The question for Cd2TeSe (P-6m2) is which pressure puts its lattice parameter a at 4.0384 Å, allowing 0.0060 Å either way. We find out with PET-MAD-S 1.6 calculations in UPET 0.3.1. Only the settings 0, 1.5, 3, 4.5 and 6 GPa were available for the calculations.

At 0 GPa, the first calculation gives 4.1316 Å. The value so far is too high. Since pressure usually shortens the lattice parameters, the next setting should lie on the side that corrects this, so we try 3 GPa, which gives 4.0537 Å. The step helped but fell short, so we push on to 6 GPa. The result is 3.9926 Å. The runs at 3 GPa and 6 GPa lie on either side of the target, so we go to 4.5 GPa between them, which gives 4.0217 Å. Between the neighbouring settings 3 GPa and 4.5 GPa, the result passes from one side of 4.0384 Å to the other, yet neither value is within the tolerance. We therefore keep 3 GPa, which gives 4.0537 Å. A straight line through the two results suggests that the target would be met at about 3.7 GPa.